### Searching crystals that contain hydrogen for a given refractive index at 589 nm

There are 8 crystals that contain hydrogen to choose from. We look for one with a refractive index at 589 nm of 1.727, within 0.010, calculating one candidate at a time with r2SCAN in VASP.

For each candidate, the band gap is already known from previous calculations. The table below shows these values.

\begin{tabular}{lr}
\hline
candidate & band gap (eV) \\
\hline
CaHF (half-Heusler) & 5.1 \\
CaHF (P4\_222) & 3.8 \\
CaHF (P4/nmm) & 3.1 \\
CaHF (P-43m) & 4.2 \\
CaH2 (fluorite) & 0.6 \\
Ca4H7F (P-43m) & 1.5 \\
Ca4H3F5 (P-43m) & 5.4 \\
TiSnH6 (Fm-3m) & 0.0 \\
\hline
\end{tabular}

Among crystals that contain hydrogen, a larger band gap has in earlier results mostly gone together with a lower refractive index at 589 nm. The search draws on this tendency. The search starts with Ca4H7F. The result is 1.933. The result exceeds the target. We therefore turn to CaHF (P-43m), whose band gap of 4.2 eV is larger. Its value is 1.715. A linear estimate gives a band gap of about 4.1 eV for the target. Of the candidates left, CaHF (P4_222) lies closest, at 3.8 eV. It gives 1.722. This meets the target of 1.727 within the tolerance. The crystal sought has been found after three runs.